The pressure required for Cu3Pt (Cu3Au type) to have a longitudinal speed of sound of 4.578 km/s, within a tolerance of 0.005 km/s, is found through a series of PET-OMAD-S calculations in UPET 0.3.1. Calculations are available only at the settings 0, 1.5, 3 and 4.5 GPa.

The first run, at 0 GPa, gives 4.509 km/s. The value from the first run, made at the end of the available range, is too low. The search accordingly moves to the settings that remain on one side, beginning with 1.5 GPa, which gives 4.556 km/s. The direction was correct but the change too small. A run further on, at 4.5 GPa, yields 4.603 km/s. By a linear estimate through the last two points, the target lies at about 2.9 GPa. The next run therefore uses 3 GPa and gives 4.578 km/s. The result therefore matches the target of 4.578 km/s within the tolerance, and no further runs are needed.